**Effective hole mass of crystals that contain gallium: selection of a candidate**

Among 10 crystals that contain gallium, one with an effective hole mass of 0.14 mₑ within 0.03 mₑ is sought. Each candidate is calculated separately using r2SCAN+rVV10 in the unnamed plane-wave code.

From earlier calculations, the band gap of each candidate is known. The values are given in the following table.

\begin{tabular}{lr}
\hline
candidate & band gap (eV) \\
\hline
Al3GaInP5 (R3m) & 1.4 \\
ScAlGa2O6 (P-6m2) & 3.3 \\
Ga3InTeSe3 (P3m1) & 0.8 \\
Ga3AlN4 (P3m1) & 2.8 \\
LaYGa2O6 (I-42m) & 4.1 \\
AlGaSbAs (R3m) & 0.8 \\
Al3GaInSb5 (R3m) & 0.5 \\
Y3GaInN5 (R3m) & 1.6 \\
Al2Ga3InN6 (P31m) & 2.6 \\
Al3GaInAs5 (R3m) & 1.0 \\
\hline
\end{tabular}

For crystals that contain gallium, earlier results indicate that the effective hole mass is mostly larger when the band gap is larger. This rule guided the next choice.

For the first candidate, LaYGa2O6, the result is 0.86 mₑ. Since the value is too high, the next candidate should have a smaller band gap. Ga3InTeSe3 (0.8 eV) is chosen and gives 0.24 mₑ. Because the result is too high, Al3GaInSb5 is calculated next, as its band gap of 0.5 eV is smaller. It gives 0.15 mₑ. This is the crystal being searched for, and the search ends after three runs.